The search varies the biaxial strain in its plane until the maximum zone-centre phonon frequency without LO shift of HfSe2 (single layer) matches 217.7 cm⁻¹ within 0.5 cm⁻¹, using PBE in CP2K 2026.2. Only the settings -0.8, 0, +0.8 and +1.6 % are available for this search.

A first run at +1.6 % returns 215.8 cm⁻¹. The first result, from a setting at the end of the range, lies below the target. The remaining settings all lie on one side, and the search picks 0 % from them. This run returns 221.6 cm⁻¹. By a linear estimate from the last two runs, the target lies at about +1.08 %. At the nearest setting, +0.8 %, the result is 217.9 cm⁻¹. This lies within the tolerance, so the search stops here.